### Al2GaP3 (P3m1): adjusting strain along [0001] under uniaxial stress to obtain a required maximum zone-centre phonon frequency without LO shift

The maximum zone-centre phonon frequency without LO shift of Al2GaP3 (P3m1) is to be brought to 457.75 cm⁻¹, within 0.90 cm⁻¹, by adjusting the strain along [0001] under uniaxial stress. All runs use r2SCAN in VASP 6.6.1. The admissible settings are limited to -1.6, -0.8, 0, +0.8 and +1.6 %.

At −1.6 %, the initial calculation yields 460.29 cm⁻¹. An extreme setting was used for the first run, and the resulting value exceeded the target. The remaining settings all lie on one side of it. Of these, 0 % came next and gave 452.42 cm⁻¹. The straight line through the previous two results meets the target at about −1.08 %. Taking the nearest available setting, −0.8 %, the value obtained is 457.18 cm⁻¹. This lies within the tolerance, and the search ends here.